The goal is a density of 5.39 g/cm³ for Ga2TeSe (R3m), within 0.01 g/cm³. We look for the biaxial strain in the (0001) plane that gives it. The runs use PBE+D3(BJ) in VASP 6.6.1. Nothing between the listed points is computed. The available settings are -2.25, -1.5, -0.75 and 0 %.

We start at 0 %. The result is 5.29 g/cm³. Right now we are too low. From physics, stretching a crystal usually lowers its density. So the next run should use −0.75 %. That run gives 5.34 g/cm³. Use the last two points for a linear estimate. That gives about −1.50 %. The available setting nearest to it is −1.5 %, with 5.39 g/cm³. That is close enough to the target. The search took three runs.